The question is which of 8 crystals that contain gallium has a shear modulus of 122.7 GPa, within 3.0 GPa. The shear modulus is calculated for one candidate at a time with PBEsol in VASP 6.6.1. The formation energy of each candidate, known from earlier calculations, is listed in the table below.

```
candidate           formation energy (eV/atom)
GaSb3P4 (Cm)                              0.04
Al3GaSb2As2 (Cmm2)                       −0.22
Al3GaAg4O8 (R-3m)                        −1.87
Ga2O3 (R-3c)                             −1.96
GaBPN (P3m1)                             −0.48
Sr2TaGaO6 (Fm-3m)                        −2.88
AlGa2In3P6 (C222)                        −0.31
La2AlGaO6 (P4/mmm)                       −3.10
```

Among crystals that contain gallium, a higher formation energy has mostly been found together with a lower shear modulus in earlier results. The choice of the next candidate was guided by this.

First, GaSb3P4 is tried, giving 28.7 GPa. With the result below the target, Sr2TaGaO6 is calculated next, as its formation energy of −2.88 eV/atom is lower. This yields 97.5 GPa. Too low a value is found, so the search moves to a lower formation energy. For La2AlGaO6, with −3.10 eV/atom, 123.1 GPa is obtained. The target of 122.7 GPa is met within the tolerance, so this crystal is the one that was looked for.